Calculations with PBEsol in VASP are used to determine the biaxial strain in the (001) plane at which TiGa (P4/mmm) reaches a Fermi velocity of 4.068 ×10⁵ m/s, allowing a deviation of 0.009 ×10⁵ m/s. Calculations are available only at 0, +0.8, +1.6 and +2.4 %, so the answer can be given only in terms of these settings.

Starting at 0 %, the first run returns 4.261 ×10⁵ m/s.

The opening run used a setting at the limit of the range, and its value turned out to be too high. This left only one side of the range open, so the search moved on to +0.8 %, where the value was 4.236 ×10⁵ m/s.

Continuing in the same direction, since the last step did not go far enough, the next run at +1.6 % gives 4.164 ×10⁵ m/s.

A linear estimate from the two latest runs gives about +2.67 % for the target, and the nearest available setting, +2.4 %, produces 4.073 ×10⁵ m/s.

This lies within the tolerance of the target, and the search therefore ends here.